**Screening crystals that contain gallium by effective electron mass**

The task: find one of 12 crystals that contain gallium whose effective electron mass is 0.255 mₑ, within 0.040 mₑ. We calculate candidates one by one with PBEsol in Quantum ESPRESSO.

The table below shows the minimum direct gap for each candidate, taken from earlier calculations.

| candidate | structure | minimum direct gap (eV) |
|---|---|---|
| Sc2GaN3 | I4/mmm | 0.397 |
| Ga5InAs3P3 | Cm | 0.642 |
| Sr2TaGaO6 | Fm-3m | 3.994 |
| YScGaN3 | I4mm | 0.614 |
| GaIn2Cu3O6 | C2/m | 0.998 |
| ZnGa2Se4 | I-4 | 1.444 |
| AlGa2SbP2 | I-4m2 | 0.489 |
| TaGaPt | half-Heusler | 1.000 |
| Ga2B3N5 | Cm | 3.621 |
| AlGaAg2O4 | P-3m1 | 2.260 |
| V2GaBiO8 | P-1 | 1.835 |
| ScAl2GaO6 | Cm | 3.787 |

Earlier data on crystals that contain gallium show a trend. Those with a larger minimum direct gap mostly also have a larger effective electron mass. We let this trend guide the search.

ScAl2GaO6 goes first. It gives 0.430 mₑ.

The result lies above the target. The next candidate needs a smaller minimum direct gap. We take Ga2B3N5 (3.621 eV) and get 0.437 mₑ.

Here the guide does not hold. Ga2B3N5 moves away from the target, so the minimum direct gap is not the whole story. We go on. We need a lower value, so we move to a smaller minimum direct gap. AlGaAg2O4 has 2.260 eV and gives 0.396 mₑ.

Too high. V2GaBiO8 has a smaller minimum direct gap, 1.835 eV. Its result is 2.034 mₑ.

Against expectation, V2GaBiO8 takes us further from the target. Other factors besides the minimum direct gap matter. We keep searching. We need a lower value, so we move to a smaller minimum direct gap. Sc2GaN3 has 0.397 eV and gives 0.235 mₑ.

So this crystal is the one we want. The search ends.